Search over biaxial strain in the (010) plane for a chosen strain normal to the plane in Ge2Sn2Te3S (Cm)

Runs with PET-MAD-S 1.6 in UPET 0.3.1 are used to find the biaxial strain in the (010) plane at which Ge2Sn2Te3S (Cm) has a strain normal to the plane of 0.971 %, to within 0.100 %. Calculations are available only at the following settings: -2, -1, +1 and +2 %.

At +1 %, the first run yields -0.517 %.
Because a crystal that is stretched in a plane usually gets thinner across it, a value that is too low points the search towards -2 %, where the result is 0.995 %.
This value is acceptable, being within the tolerance, and the search concludes with two runs in all.
An interpolation between the runs places exactly 0.971 % at about -1.95 %.